Problem: find a crystal among 13 crystals of the CsCl type that contain cobalt with a maximum zone-centre phonon frequency without LO shift of 270 cm⁻¹, within 7 cm⁻¹. Method: calculate the maximum zone-centre phonon frequency without LO shift with PBEsol in VASP, candidate by candidate. Earlier calculations give the volume per atom of each candidate, as listed in the table below.

```
candidate	volume per atom (Å³)
AlCo	11.249
FeCo	10.964
CoGe	11.959
HfCo	14.956
CoAg	13.605
CoRh	12.471
CoMo	12.978
CoRu	11.985
CoOs	12.172
ZnCo	11.375
BeCo	8.437
CoSi	10.430
CoNi	10.519
```

For crystals of the CsCl type that contain cobalt, earlier results show that volume per atom and maximum zone-centre phonon frequency without LO shift mostly move in opposite directions: a larger volume per atom usually means a lower maximum zone-centre phonon frequency without LO shift. The choice follows from this.

1. For the first candidate, CoAg, the calculation gives 227 cm⁻¹.
2. This is too low, so the next candidate should have a smaller volume per atom: CoRh, with 12.471 Å³. It gives 202 cm⁻¹.
3. The rule of thumb fails for CoRh, whose result moved away from the target. So the volume per atom is not the whole story. We continue the search. To bring the value up, we pick a crystal whose volume per atom is smaller: ZnCo, at 11.375 Å³. The result is 272 cm⁻¹.

No further crystals need to be checked, since this one is within the tolerance of the target.